## Reaching a target mean nearest-neighbour distance in ScAs (rock salt) by adjusting the pressure

This section asks what pressure brings the mean nearest-neighbour distance of ScAs (rock salt) to 2.6394 Å. A tolerance of 0.0030 Å applies, and the calculations use PBEsol in ABINIT. Calculations are available only at 0, 2, 4 and 8 GPa.

Starting at 0 GPa, the calculation returns 2.7053 Å. The value so far is too high. It is known that pressure usually brings the atoms closer together. The next run therefore uses 2 GPa, which gives 2.6867 Å. Fitting a straight line through the last two runs suggests about 7.1 GPa. At 8 GPa, the nearest available setting, the value is 2.6389 Å. With this value the target is reached within the tolerance. The search is complete.